Goal: find which of 12 crystals that contain gallium comes to a formation energy of −1.803 eV/atom, within 0.100 eV/atom. I ran PBE+U in VASP 6.6.1, one candidate after another. The candidates, with their known mean atomic mass:

| candidate | structure | mean atomic mass (u) |
|---|---|---|
| Gd2Ga2Ge5 | C2/m | 91 |
| Ga2Ni2Sb2O9 | Pbam | 43 |
| Gd5Ga11Ni6 | Cmmm | 87 |
| Li2GaNiF7 | Ima2 | 25 |
| EuGa2Ir3 | P6/mmm | 145 |
| Ga2Ni2O5 | P6_3/mmc | 37 |
| BaGaNiF7 | C2/c | 40 |
| Eu10AlGa3Ru6 | R3 | 118 |
| Li2Mn3GaO6 | C2 | 29 |
| Eu5Al3Ga2Sn | P-6m2 | 100 |
| AlGaCo4O7 | P6_3/mmc | 34 |
| K2Cr2Ga2O7 | P-3m1 | 33 |

Among crystals that contain gallium, a higher mean atomic mass has mostly gone with a higher formation energy in earlier results, so I let that guide which candidate to try.

1. The first candidate is Eu10AlGa3Ru6, and its formation energy comes out as −0.027 eV/atom.
2. To bring the value down I chose Ga2Ni2Sb2O9, with a lower mean atomic mass (43 u). It gives −1.650 eV/atom.
3. By a straight line through the two latest results, the target lies near a mean atomic mass of 36 u. So next is Ga2Ni2O5, at 37 u: −1.477 eV/atom.
4. Ga2Ni2O5 did not follow the rule of thumb and moved away from the target, so mean atomic mass alone does not decide it. The search goes on. To bring the value down I chose Li2GaNiF7, with a lower mean atomic mass (25 u). It gives −2.860 eV/atom.
5. Drawing a straight line through the last two results points to a mean atomic mass near 34 u. I ran AlGaCo4O7, with 34 u, and got −1.807 eV/atom.

This crystal is the match, and the search is finished after five runs.